The question here is which of 11 crystals that contain molybdenum has a Debye temperature of 491.98 K, within 3.00 K. I calculated the Debye temperature for one candidate at a time with PBEsol in the unnamed code. The mean nearest-neighbour distance of each candidate is known from earlier calculations and is listed in the following table.

| candidate | structure | mean nearest-neighbour distance (Å) |
|---|---|---|
| TiMo2 | CdI2 type | 2.6784 |
| CoCu2Mo | P4mm | 2.4851 |
| Ti2MoN3 | I4/mmm | 2.0973 |
| NbMo3 | P2/m | 2.7281 |
| IrMo | R-3m | 2.7308 |
| Li5MoAs2N | P4/mmm | 2.2056 |
| HfMoPC | P3m1 | 2.3026 |
| TiMoC | I4_1md | 2.0323 |
| TiMo2SiC4 | P3m1 | 1.9727 |
| TaWMoP3 | R3 | 2.4590 |
| NbMo2 | P-3m1 | 2.7354 |

Among crystals that contain molybdenum, a larger mean nearest-neighbour distance has mostly gone with a lower Debye temperature in earlier results. This guided the choice of candidates.

A first calculation for NbMo2 gave 429.20 K.

As the result was below the target, the next candidate needed a smaller mean nearest-neighbour distance. TaWMoP3, with 2.4590 Å, gave 493.55 K.

This crystal is the one that was sought, and the search ended after two runs.